Among 8 crystals that contain sulfur, we want one with a maximum zone-centre phonon frequency without LO shift of 474.02 cm⁻¹, accepting a deviation of up to 7.00 cm⁻¹. The candidates are run one by one with LDA in SIESTA. For each candidate, the mean nearest-neighbour distance is known from previous calculations, as listed below.

```
candidate	structure	mean nearest-neighbour distance (Å)
W2Te2SeS	P3m1	2.5579
MoS2	R3m	2.3901
NbMoS4	P-6m2	2.4196
PtSnSe2S2	P2/m	2.4714
ReSeS	P-3m1	2.4232
MgHg2S3	P3m1	2.4894
SnPb2S3	Immm	2.8876
Zr3Te2S	R32	2.7730
```

Among crystals that contain sulfur, a larger mean nearest-neighbour distance has mostly gone together with a lower maximum zone-centre phonon frequency without LO shift in earlier results. That trend helps decide which candidate to try next.

The search begins with PtSnSe2S2, with a maximum zone-centre phonon frequency without LO shift of 310.09 cm⁻¹.

Since the value is too low, we picked MoS2, which has a smaller mean nearest-neighbour distance of 2.3901 Å. The result is 470.45 cm⁻¹.

With this value inside the tolerance, the search is complete and this crystal is the answer.